A target density among crystals that contain nitrogen

We seek, among 12 crystals that contain nitrogen, a crystal whose density equals 9.857 g/cm³ to within 0.200 g/cm³. Each candidate is computed in turn with PET-MAD-S 1.6 in UPET.

Each candidate's mean atomic mass, available beforehand, is tabulated below.

| candidate | structure | mean atomic mass (u) |
|---|---|---|
| HfMo5CN5 | P3m1 | 61.7 |
| Al2GaAsN2 | I-4m2 | 37.8 |
| Sc3InN4 | Pm-3m | 38.2 |
| WMoN2 | Pmc2_1 | 77.0 |
| InAlN2 | P-4m2 | 42.5 |
| Zr4W3N7 | C2/m | 72.5 |
| YAl5N6 | P2/m | 25.7 |
| Al5In3N8 | P3m1 | 37.0 |
| Ge2SnN4 | Pm | 45.7 |
| YSc2AlN4 | C2 | 32.7 |
| NbMoCN | R3m | 53.7 |
| Ga2AsN | C2/m | 57.1 |

Guided by earlier results for crystals that contain nitrogen, in which a higher mean atomic mass mostly accompanies a higher density, the search picks candidates accordingly. First in line is Ga2AsN, with a density of 5.647 g/cm³. Since the value is too low, WMoN2 is tried next, having a higher mean atomic mass of 77.0 u. It yields 12.641 g/cm³. Linear estimation from the latest pair suggests a mean atomic mass near 69.1 u, so Zr4W3N7 (72.5 u) is next, yielding 10.473 g/cm³. Next is HfMo5CN5, whose mean atomic mass of 61.7 u is lower. Its result is 9.832 g/cm³. This identifies the crystal sought, which concludes the search.